Using VASP with PBEsol, we look for the biaxial strain in the (001) plane at which the Fermi velocity of FeCo (CsCl type) comes to 3.659 ×10⁵ m/s, to within 0.009 ×10⁵ m/s. Runs are possible only at -3, -2, -1 and 0 %.

First run: 0 %, giving 3.703 ×10⁵ m/s. With the first run at a limit of the range and its value too high, the remaining choices all lie on one side. The run at -1 % yields 3.659 ×10⁵ m/s. The target of 3.659 ×10⁵ m/s is met within the tolerance, and the search is complete after two runs.